### Search among crystals that contain molybdenum by density

Using UPET and PET-MAD-S 1.6, the density of 9 crystals that contain molybdenum is calculated one candidate at a time until a value of 8.099 g/cm³ within 0.100 g/cm³ is found.

For every candidate, the mean atomic mass is available in advance, as listed here.

| candidate | structure | mean atomic mass (u) |
|---|---|---|
| Nb2Mo3N5 | P-6m2 | 54.4 |
| IrMoO5 | Amm2 | 52.6 |
| Mo3AsP2 | R32 | 70.8 |
| WMo2 | C2/m | 125.2 |
| W3MoSi7Ge | Cm | 76.4 |
| NbMo3C2N2 | Pm | 54.1 |
| WMoO4 | P2_1/c | 57.3 |
| Hf2NbMo2C5 | I4/mmm | 70.2 |
| MoP | NiAs type | 63.5 |

The choice is guided by earlier results for crystals that contain molybdenum, in which a higher mean atomic mass mostly came with a higher density.

Calculation of the first candidate, WMoO4, yields 8.667 g/cm³. A lower mean atomic mass is sought because the last value is too high. The candidate NbMo3C2N2 (54.1 u) is taken and gives 8.450 g/cm³. As the last value lies above the target, IrMoO5, with a lower mean atomic mass of 52.6 u, follows. It yields 6.755 g/cm³. In total, three runs were made. According to the results and the rule of the search, the mean atomic mass of the wanted crystal should lie between 52.6 u and 54.1 u. Since no untried candidate has a value in that range, the search is stopped. The nearest result was that of NbMo3C2N2, 8.450 g/cm³.